### The band gap of Bi4Te3Se3 (single layer) as a function of biaxial strain in its plane

For Bi4Te3Se3 (single layer), which biaxial strain in its plane brings the band gap to 1.12 eV, give or take 0.01 eV? We find out by running HSE06@PBE in GPAW. The geometries come from an earlier relaxation with PBE. Calculations can be done at 0, +0.75, +1.5 and +2.25 % and at no other settings.

A first run at 0 % comes out at 1.33 eV. We started at the edge of the range and landed too high. From here the search can only go one way, so we try +1.5 %. This gives 1.19 eV. Going by a straight line through the two latest runs, the target sits at about +2.25 %. We run at +2.25 % and obtain 1.12 eV. That meets the target, so we stop after three runs.